The question is which of 10 crystals that contain gallium has a transverse speed of sound of 3.348 km/s, within 0.080 km/s. The transverse speed of sound is calculated for one candidate at a time with PBEsol in VASP.

Earlier calculations provide the volume per atom for every candidate. These values are given in the following table.

```
candidate   structure  volume per atom (Å³)
GaInCu2Se4        I-4                22.809
Al4GaAs3N2      I-4m2                17.164
ScAl2GaN4         I-4                11.587
Ga3InP4         P-43m                21.347
Al3GaSb3As         Pm                27.454
Ga4InSb5          I-4                29.721
GaHO2          Pmn2_1                 7.834
GaInN2            R3m                13.406
Mg3GaN          Pm-3m                15.436
Ga5AsP4           I-4                20.554
```

Earlier results show a trend for crystals that contain gallium: those with a larger volume per atom mostly have a lower transverse speed of sound. Candidates are chosen with this in mind.

The first candidate is GaHO2, with a calculated transverse speed of sound of 4.335 km/s. To bring the result down, a candidate with a larger volume per atom is needed. The next calculation is for Al4GaAs3N2, with a volume per atom of 17.164 Å³, and gives 3.500 km/s. On a linear estimate from the last two results, the target corresponds to a volume per atom of about 18.862 Å³. The nearest remaining candidate is Ga5AsP4, with 20.554 Å³. It gives 3.402 km/s. This crystal is therefore the one sought, and the search ends here.